## Finding a crystal with a wanted effective electron mass among crystals of four elements

I searched 14 crystals of four elements for an effective electron mass of 1.553 mₑ, allowing 0.060 mₑ. The calculations were made with PBE in CP2K 2026.2, one candidate after another. All structures had first been relaxed with PBEsol, and the calculations were made on those. For each candidate, the minimum direct gap has been calculated previously and is given in the following table.

| candidate | minimum direct gap (eV) |
|---|---|
| TaNb2PO10 (P4mm) | 0.40 |
| Ta2NbVO10 (Pmm2) | 1.58 |
| La2ScAlO6 (Fm-3m) | 3.04 |
| HfTiSn2O8 (I-42m) | 2.45 |
| Ba6TiSiO10 (I-42m) | 2.93 |
| LiSn2BiO6 (R3) | 2.63 |
| Li2TaNbO6 (P4/mmm) | 2.08 |
| BaCaTi2O6 (Pm) | 2.31 |
| ZrSnPb2O6 (Amm2) | 2.26 |
| AlGaIn2S6 (P-6m2) | 0.42 |
| LaScAl2O6 (I-42m) | 3.07 |
| HfSnPb3O7 (I4mm) | 2.03 |
| KScHf2O6 (Pmm2) | 3.39 |
| Zr2HfSnO8 (P-4m2) | 2.53 |

Among crystals of four elements, a larger minimum direct gap has mostly gone together with a larger effective electron mass in earlier results, and this guided the search.

The first calculation, for Li2TaNbO6, gave 0.404 mₑ. The result being too low, the next candidate was KScHf2O6, which has a larger minimum direct gap (3.39 eV). It gave 2.418 mₑ. The last two results, taken on a straight line, point to a minimum direct gap of about 2.83 eV. With 2.93 eV, Ba6TiSiO10 comes nearest of the remaining candidates, and its result was 1.732 mₑ. A straight line through the last two results puts the target at a minimum direct gap of about 2.81 eV. Of the candidates left, LiSn2BiO6 comes nearest, at 2.63 eV, and it gave 1.014 mₑ. I regret that the search ended without finding a crystal that meets the requirement. By the rule that guided it and by the results obtained, the minimum direct gap of the wanted crystal should fall between 2.63 eV and 2.93 eV. No untried candidate lies in that interval. Of all the crystals computed, Ba6TiSiO10 came closest, with 1.732 mₑ.